**Adjusting the distance to the site's neighbours of FeSi (P2_13) by share of Fe replaced by Co**

We want to find the share of Fe replaced by Co at which the distance to the site's neighbours of FeSi (P2_13) comes to 2.5224 Å, to within 0.0003 Å, and use MACE-MPA-0 calculations in MACE 0.3.16 for this purpose. It is worth keeping in mind that the runs are limited to a fixed set of settings, namely 0, 6.25, 12.5 and 25 %.

The first run, at 0 %, gives 2.5246 Å.

Since the first run, made at the end of the range, gave a value that was too high, every setting that could lower it lies on the same side. We take 12.5 % next and find 2.5214 Å.

A straight line through the last two runs reaches the target at about 8.6 %. The nearest setting available is 6.25 %, which gives 2.5222 Å.

This agrees with the target within the tolerance, which concludes the search.

The table below lists every run described above, in the order in which it was made.

```
share replaced (%)  mean distance to neighbours (Å)
0                                            2.5246
12.5                                         2.5214
6.25                                         2.5222
```